Crystals that contain indium and the search for a wanted maximum zone-centre phonon frequency without LO shift

Which of 10 crystals that contain indium has a maximum zone-centre phonon frequency without LO shift of 376.8 cm⁻¹, within 10.0 cm⁻¹? We calculate the maximum zone-centre phonon frequency without LO shift with r2SCAN in the unnamed code, one candidate at a time. Previous calculations provide the volume per atom of all candidates, and the following table summarizes them.

| candidate | volume per atom (Å³) |
|---|---|
| YIn3 (Cu3Au type) | 24.58 |
| GaIn5SbP5 (P3m1) | 26.28 |
| In2CuAgTe4 (I-4) | 32.14 |
| AlInAsP (R3m) | 24.26 |
| GaInAsN (I2_12_12_1) | 18.71 |
| InBP2 (P3m1) | 18.17 |
| Sc3InN (Pm-3m) | 17.68 |
| LiInS2 (Pna2_1) | 22.90 |
| Ga3InSb4 (P3m1) | 30.43 |
| BaIn2 (P4/nmm) | 34.71 |

The choice of the next candidate follows a trend seen in earlier results for crystals that contain indium: a larger volume per atom mostly comes with a lower maximum zone-centre phonon frequency without LO shift.

We begin with GaIn5SbP5, which gives 343.8 cm⁻¹.

This result is too low, so we turn to a crystal with a smaller volume per atom: AlInAsP, whose volume per atom is 24.26 Å³. It gives 376.8 cm⁻¹.

This is the crystal the search looks for, and the search ends after two runs.